Finding a crystal with the wanted volume per atom among crystals of three elements

Among 14 crystals of three elements, I wanted one with a volume per atom of 29.00 Å³, to within 0.80 Å³. The volume per atom was calculated with r2SCAN in VASP 6.6.1 for one candidate at a time. For each candidate the mean atomic mass is already known and given here.

| candidate | mean atomic mass (u) |
|---|---|
| BeGeAs2 (I-42d) | 57.87 |
| TaNb3P4 (Imm2) | 72.95 |
| GaBN2 (R3m) | 27.14 |
| YSc2N3 (Immm) | 36.81 |
| TiPbSe3 (P4mm) | 98.40 |
| Zn6Te5S (P-4m2) | 88.53 |
| La2Ti2O7 (Fd-3m) | 44.14 |
| HfNb2N3 (C2/m) | 67.72 |
| Bi5Sb3S12 (Pm) | 89.74 |
| HfV2H4 (I4_1/a) | 40.63 |
| GeSnO3 (Amm2) | 47.87 |
| Ga2BiSb (P-4m2) | 117.55 |
| Be2TeSe (P-4m2) | 56.15 |
| LaPtSb (half-Heusler) | 151.92 |

Among crystals of three elements, a higher mean atomic mass has mostly gone with a larger volume per atom in earlier results, so I let that guide which candidate to try. I began with BeGeAs2 and got 19.81 Å³. Below the target, so I went to a higher mean atomic mass. TiPbSe3 (98.40 u) gives 28.50 Å³. This crystal is the match, and the search is finished after two runs.